**Search among gallium-doped crystals that contain silicon for a specified substitution energy**

We sought, among 10 gallium-doped crystals that contain silicon, a crystal with a substitution energy of 0.145 eV, within 0.030 eV. The substitution energy was calculated for one candidate at a time with PET-OMAD-S in UPET 0.3.1. For reference, the values of change in volume per atom obtained in earlier calculations are summarised below for all candidates.

| candidate | crystal structure | defect | change in volume (%) |
|---|---|---|---|
| Nb4FeSi | P4/mcc | Ga-doped, cell of 24 atoms | 0.579 |
| WMoSi2C4 | P3m1 | Ga-doped, cell of 32 atoms | 1.144 |
| TiTaSi4 | Amm2 | Ga-doped, cell of 30 atoms | 0.374 |
| GeSiC2 | R3m | Ga-doped, cell of 28 atoms | 1.018 |
| Si3C | P-4m2 | Ga-doped, +1.2% biaxial strain in the (001) plane, cell of 32 atoms | 0.958 |
| SiGe | Pm | Ga-doped, cell of 32 atoms | 0.416 |
| RuSi | P2_13 | Ga-doped, cell of 32 atoms | 0.394 |
| SnSiO4 | Cmmm | Ga-doped, cell of 24 atoms | -1.899 |
| TaSiAs | P4/nmm | Ga-doped, cell of 24 atoms | 0.460 |
| SiGe2 | P3m1 | Ga-doped, cell of 36 atoms | 0.298 |

Earlier results for gallium-doped crystals that contain silicon show that those with a larger change in volume per atom mostly have a higher substitution energy, and this trend was used to guide the choice of candidates. For Ga-doped Si3C, taken first, the result is 0.246 eV. Being above the target, this result points to a smaller change in volume per atom. Ga-doped TaSiAs, with 0.460 %, was therefore calculated next and gives 0.504 eV. The result for Ga-doped TaSiAs moved away from the target, contrary to the rule of thumb, so the change in volume per atom is evidently not the only factor. Since the result is too high, a candidate with a smaller change in volume per atom was selected, namely Ga-doped SiGe2 (0.298 %), which gives 0.008 eV. This is too low, so a crystal with a larger change in volume per atom was chosen next: Ga-doped RuSi, with a change in volume per atom of 0.394 %. It gives 0.860 eV. Since the result is too high, a candidate with a smaller change in volume per atom was selected, namely Ga-doped TiTaSi4 (0.374 %), which gives 0.138 eV. This crystal is therefore the one sought, and the search ends here.